The task is to find the biaxial strain in the (100) plane at which Si3Ge (P-4m2) has a mean nearest-neighbour distance of 2.3837 Å, within 0.0020 Å, using r2SCAN in VASP. Calculations are available only at the following settings: 0, +1.2, +2.4 and +3.6 %.

At 0 %, the first run yields 2.3710 Å. Because stretching a crystal usually moves its atoms apart and the value so far is too low, +1.2 % is the setting to try next. It gives 2.3824 Å. The result meets the target of 2.3837 Å within the tolerance, so no further run is needed. The search took two runs.